Below, 10 crystals of four elements are examined one at a time until one has a bulk modulus within 2.0 GPa of 211.0 GPa. Each bulk modulus is calculated with r2SCAN in the unnamed code. For each candidate, the formation energy from earlier calculations is as follows.

| candidate | structure | formation energy (eV/atom) |
|---|---|---|
| LiLuRhSb | F-43m | −0.91 |
| In2BAsP2 | Cm | −0.13 |
| GaIn2AsP2 | Cm | −0.40 |
| Al6SbAsP4 | C222 | −0.61 |
| LiScRhSb | F-43m | −0.95 |
| Sc4AlInN6 | Cmmm | −1.59 |
| Ga6SbAsP4 | C222 | −0.43 |
| LiYRhSb | F-43m | −0.93 |
| AlIn2AsP2 | Cm | −0.48 |
| AlInSbAs | P3m1 | −0.35 |

The choice is guided by what earlier results show for crystals of four elements: where the formation energy is higher, the bulk modulus is mostly lower.

First we calculate GaIn2AsP2, which gives 69.3 GPa. Since the value falls short of the target, Sc4AlInN6 was taken next because of its lower formation energy of −1.59 eV/atom. The result is 210.9 GPa. That matches the target of 211.0 GPa, so this crystal is the one sought.